### Finding the strain along [100] under uniaxial stress that gives CoNi2Si6 (Immm) a chosen mean nearest-neighbour distance

The strain along [100] under uniaxial stress is adjusted until the mean nearest-neighbour distance of CoNi2Si6 (Immm) lies within 0.0004 Å of 2.3053 Å. Each run uses PBEsol as implemented in VASP. Each calculation must use one of the settings -3, -1.5, 0, +1.5 and +3 %. Settings outside this list are not available.

The search begins at 0 %, which gives 2.3019 Å.

The value obtained so far was too low. It is known that stretching a crystal usually moves its atoms apart. The next run therefore used +1.5 %, on the side this points to. It gave 2.3041 Å.

Following a straight line through the two latest results, the target should lie near +2.3 %. The run is made at +3 % and yields 2.3052 Å.

This value is within the tolerance. The search ends after three runs.